Target: a density of 7.78 g/cm³, within 0.50 g/cm³. Candidates: 13 crystals of space group Pm-3m that contain iridium. I calculate them one by one with PBE, in VASP.

Each candidate with its known mean atomic mass:

| candidate | mean atomic mass (u) |
|---|---|
| MgIr3As | 135 |
| Ga3IrRu | 100 |
| IrRu3Si | 105 |
| Ir2Mo3 | 134 |
| PdIr3B | 139 |
| Ir4Mo | 173 |
| ScNi3Ir | 83 |
| Ir4B | 156 |
| Ir3Ru4 | 140 |
| Ca3IrSi | 68 |
| Sr4Ir | 109 |
| ZnIr3C4 | 86 |
| Hf3ZnIr | 159 |

For crystals of space group Pm-3m that contain iridium, I know from earlier results that the density is mostly higher when the mean atomic mass is higher. I pick candidates accordingly.

I begin with PdIr3B and get a density of 16.58 g/cm³. Too high. Moving to a lower mean atomic mass, the next choice is ScNi3Ir (83 u), which yields 7.52 g/cm³. This crystal meets the target. Done after two runs.